Calculations with PBE, run in VASP, are used to find the pressure at which GaInO3 (C2/m) has a band gap of 1.619 eV to within 0.020 eV. Calculations are restricted to 0, 2.5, 5 and 10 GPa, with no values in between.

First run: 1.423 eV at 0 GPa. The search began at one end of the range, where the value came out too low. Moving to the only side left, 2.5 GPa gives 1.548 eV.

A straight line through the last two runs reaches the target at about 3.9 GPa. The nearest available setting is 5 GPa, which gives 1.662 eV. The target of 1.619 eV sits between the results for 2.5 GPa and 5 GPa, two neighbouring settings, and neither is close enough. 5 GPa gives the nearer value, 1.662 eV. A linear fit between the two suggests about 4.1 GPa.

The complete set of runs, listed in the order performed, is as follows.

| pressure (GPa) | band gap (eV) |
|---|---|
| 0 | 1.423 |
| 2.5 | 1.548 |
| 5 | 1.662 |